## Search over biaxial strain in the (11-20) plane for a target volume per atom of TaNbCN (P-6)

The question addressed was at what biaxial strain in the (11-20) plane the volume per atom of TaNbCN (P-6) would be 11.85 Å³, with a tolerance of 0.01 Å³. It was answered by a series of MACE-MPA-0 calculations in MACE. The calculations were restricted to -0.75, 0, +0.75 and +1.5 %, and no other settings were available.

Starting at 0 %, the calculation gave a value of 11.82 Å³. The current value was too low, and because stretching a crystal usually gives it more volume, the search turned to the side this implied. At +1.5 % the result was 11.95 Å³. Since the target fell between the values at 0 % and +1.5 %, an intermediate setting, +0.75 %, was chosen next. The result was 11.89 Å³. The search therefore found no suitable setting. Of the two neighbouring settings 0 % and +0.75 %, whose results lay on either side of the target of 11.85 Å³, 0 % was closer, with 11.82 Å³. Linear interpolation gave an estimate of about +0.32 %.

Every run mentioned above appears in the following table, arranged in the order of execution.

```json
[
  {"strain (%)": 0, "volume per atom (Å³)": 11.82},
  {"strain (%)": 1.5, "volume per atom (Å³)": 11.95},
  {"strain (%)": 0.75, "volume per atom (Å³)": 11.89}
]
```